Tuning the band gap of ZnGeP2 (I-42d) by shear strain between [100] and [001]

We looked for the shear strain between [100] and [001] at which the band gap of ZnGeP2 (I-42d) comes to 2.143 eV, allowing a tolerance of 0.009 eV. Each run used HISS+SOC in the unnamed plane-wave code. The geometries used here come from an earlier relaxation with r2SCAN, not with the method that produced the tabulated values. Calculations are available only at the following settings: 0, +1.12, +2.25 and +3.38 %.

The search begins at 0 %, which gives 2.170 eV. The first run sat at one end of the available settings and its value came out too high. That leaves only the settings on one side, so the next run uses +1.12 %, which gives 2.140 eV. This is within the tolerance of the target, so the search stops here after two runs. Interpolation between the runs gives about +1.01 % as the setting for exactly 2.143 eV.